Goal: a formation energy of -2.5626 eV/atom, within 0.1000 eV/atom, among 11 crystals of space group Pm. Candidates are run singly with PBEsol in Quantum ESPRESSO. For each candidate, the volume per atom is available from earlier calculations. The values are as follows.

| candidate | volume per atom (Å³) |
|---|---|
| ZrTi3Si2Ge2 | 15.8 |
| Hg4TeSe2S | 29.4 |
| Ni2Pt2SiGe3 | 14.3 |
| Ti4Ni4Si3Ge | 13.0 |
| Ga2In2As3N | 21.6 |
| Ta2NbVO8 | 11.3 |
| CoNi2PtSi2Ge2 | 13.1 |
| CoNi2AuGe4 | 14.1 |
| Al2CdHg3Pd2 | 18.7 |
| CoPt3Si4 | 13.9 |
| HfMoO5 | 12.8 |

The choice is guided by earlier results for crystals of space group Pm: where the volume per atom is larger, the formation energy is mostly higher as well.

Candidate one, CoNi2PtSi2Ge2, yields -0.4783 eV/atom.

The value is too high. Ta2NbVO8, whose volume per atom is smaller at 11.3 Å³, gives -2.6524 eV/atom.

This is close enough to -2.5626 eV/atom. The crystal sought has been found after two runs.